The task is to pick, from 10 films that contain oxygen, the one whose electron affinity is 4.543 eV within 0.090 eV. We work through the candidates one by one, using vdW-DF-C09 in SIESTA 5.4.2. The structures used here were relaxed beforehand with PBE, another method. Here is the band gap for each candidate, as found in earlier calculations.

| candidate | crystal structure | film | band gap (eV) |
|---|---|---|---|
| BaFe2P2O8(100) | P-1 | 8.1 Å | 0.3 |
| LaTaO4(010) | Cmc2_1 | 15.0 Å | 3.2 |
| CrAuO2(11-20) | R-3m | 9.1 Å | 0.2 |
| ZrTiO4(001) | P2_1 | 5.1 Å | 2.6 |
| MgSiO3(001) | – | 7 Å, O at the surface | 3.2 |
| Cu2O(111) | Pn-3m | 5.0 Å | 0.8 |
| TiWO5(100) | Pmn2_1 | 9.5 Å | 1.1 |
| Mg3Si3Se2O7(001) | – | 7 Å, Se at the surface | 1.0 |
| TaNO(001) | P2_1/c | 10.3 Å | 1.8 |
| MgZnCdO3(11-20) | P3m1 | 8.4 Å | 1.2 |

Among films that contain oxygen, earlier results show that the electron affinity is mostly smaller when the band gap is larger. This guides our choice of candidate.

First up is MgZnCdO3(11-20), for which we obtain 4.198 eV.

We are below the target, so we go to Cu2O(111), whose band gap of 0.8 eV is smaller. This gives 4.546 eV.

This crystal matches the target closely enough, and the search is complete.